I search for the share of Zn replaced by Be at which the mean nearest-neighbour distance of ZnSe (zinc blende) comes to 2.238 Å, accepting a deviation of 0.008 Å. Each run is a PBEsol calculation in Quantum ESPRESSO. Only the following settings can be computed: 0, 25, 50, 75 and 100 %.

I start at 25 %, which gives 2.320 Å. Since the result is too high and a single run shows no direction, I add a run at 0 %. It yields 2.438 Å. A linear estimate from the last two runs puts the target at about 42 %. I use the nearest setting, 50 %, and obtain 2.292 Å. A straight line through the last two runs reaches the target at about 68 %. The nearest available setting is 75 %, which gives 2.261 Å. I draw a straight line through the last two results. It meets the target near 94 %, so I run at 100 %, the closest setting, and get 2.222 Å. Between the neighbouring settings 75 % and 100 % the result passes the target of 2.238 Å, but neither comes close enough. The nearest is 100 % at 2.222 Å. Interpolating linearly, I estimate the target would be reached at about 90 %.